Exercise: setting the band gap of H3C4S2NO (P-1) by changing the pressure

Using optB86b-vdW in VASP 6.6.1, we search for the pressure at which the band gap of H3C4S2NO (P-1) equals 1.106 eV within 0.010 eV. For the geometry, we used structures that had already been relaxed with HSE06+D3. The available runs cover 0, 0.5, 1 and 1.5 GPa, and no other settings.

At 0 GPa, the first calculation gives 1.226 eV. Our first run sat at the end of the range of settings, and its value came out too high. Only settings on one side remain, so we try 0.5 GPa next, which gives 1.146 eV. The result moved the right way without reaching the target. A run further on, at 1.5 GPa, gives 1.018 eV. The linear estimate from the last two runs is about 0.81 GPa. Of the available settings, 1 GPa is nearest. It gives 1.080 eV. The target of 1.106 eV sits between the results for 0.5 GPa and 1 GPa, but no setting lies between these two, and neither result is within the tolerance. The closest is 1 GPa, with 1.080 eV. A straight line through both results hits the target at about 0.80 GPa.

The table below lists all the runs described above, in the order in which they were made.

```
pressure (GPa)  band gap (eV)
0                       1.226
0.5                     1.146
1.5                     1.018
1                       1.080
```